Biaxial strain in the (10-10) plane required for a target density in MoP (WC type)

The question was at which biaxial strain in the (10-10) plane the density of MoP (WC type) reached 7.076 g/cm³, within 0.030 g/cm³. It was answered with PET-OMat-S calculations in UPET 0.3.1. Runs were available for 0, +1.5, +3 and +4.5 %, and only for these.

The search began at +1.5 %, which gave 7.134 g/cm³.

The result up to this point was too high, and stretching a crystal usually lowers its density. The search accordingly moved to +3 %, where the value was 6.998 g/cm³. For the target of 7.076 g/cm³, the search stopped at the neighbouring settings +1.5 % and +3 %, whose results lay on opposite sides of it and outside the tolerance. Of these, +1.5 % came closer, with 7.134 g/cm³. A straight-line estimate between the two gave about +2.1 %.